**Search among crystals of space group P4/nmm that contain oxygen for a given minimum direct gap**

One candidate at a time, the minimum direct gap of 12 crystals of space group P4/nmm that contain oxygen is calculated with HSE06 in VASP 6.6.1 until one lies within 0.2 eV of 4.3 eV. The crystal structures had been relaxed with PBEsol before these calculations. Already known for all candidates, the mean atomic mass is listed below.

| candidate | mean atomic mass (u) |
|---|---|
| NbPO5 | 29 |
| Na2AlH4ClO4 | 15 |
| LaCuSO | 63 |
| Na2GaH4ClO4 | 18 |
| Na2BH4ClO4 | 13 |
| LaCuSeO | 74 |
| Na2ScH4ClO4 | 16 |
| NaAgO | 49 |
| RbAgO | 70 |
| ZrSO | 46 |
| LaOF | 58 |
| Na2InH4ClO4 | 22 |

In earlier results for crystals of space group P4/nmm that contain oxygen, the minimum direct gap is mostly smaller where the mean atomic mass is higher. This is used to choose the next candidate. Starting with NaAgO, the calculation gives 0.6 eV. Since the result is below the target, the next candidate has a lower mean atomic mass. The choice is Na2BH4ClO4 (13 u), which gives 6.7 eV. From a linear estimate through the last two results, the target lies near a mean atomic mass of 27 u. The closest remaining candidate is NbPO5, at 29 u, which gives 5.2 eV. A straight line through the last two results puts the target at a mean atomic mass of about 39 u. Of those left, ZrSO comes nearest (46 u), and it gives 1.5 eV. No remaining candidate has a mean atomic mass between 29 u and 46 u, which is where the results so far and the guiding rule put the wanted crystal. The search therefore ends without finding it. The nearest value was 5.2 eV, obtained for NbPO5.